Calculations with PBEsol in GPAW 26.7.0 are used to search 11 crystals of space group I4mm that contain selenium for one whose formation energy comes to -0.229 eV/atom, allowing a deviation of 0.040 eV/atom, with one candidate calculated at a time.

The volume per atom of each candidate, known from earlier calculations, is listed in the following table.

```
candidate      volume per atom (Å³)
ZrMoSe5                        40.0
Na4Ag4Te2SeS                   22.5
ZrHf3Si4Se2S2                  17.1
TaVSe5                         36.2
BaCuSnSe4                      26.8
TaSbSe5                        44.7
Sr4Cu4Se2SOF4                  16.3
BaBiSe2Br                      34.7
FeCo8Se3S5                     14.1
TaNbSe5                        38.9
Zr3HfSi4Se2S2                  17.2
```

Previous results for crystals of space group I4mm that contain selenium suggest a common trend: where the volume per atom is larger, the formation energy is mostly higher as well, and the search draws on this. For the first candidate, Na4Ag4Te2SeS, the result is -0.541 eV/atom. The result is too low, so a candidate with a larger volume per atom is needed, and BaCuSnSe4, at 26.8 Å³, gives -0.511 eV/atom. Because the value is below the target, BaBiSe2Br is tried next, since its volume per atom of 34.7 Å³ is larger. It returns -1.059 eV/atom. The outcome for BaBiSe2Br goes against the rule of thumb, since it lies further from the target, and so the volume per atom cannot be all that matters. The search carries on. With the value too low, the next choice is TaSbSe5, which has a larger volume per atom of 44.7 Å³ and gives 0.097 eV/atom. The last two results, joined by a straight line, point to a volume per atom of about 41.9 Å³. The search therefore continues with ZrMoSe5, whose volume per atom of 40.0 Å³ is the closest among those left, and obtains -0.236 eV/atom. The search therefore ends with this crystal, which matches the target of -0.229 eV/atom after five runs.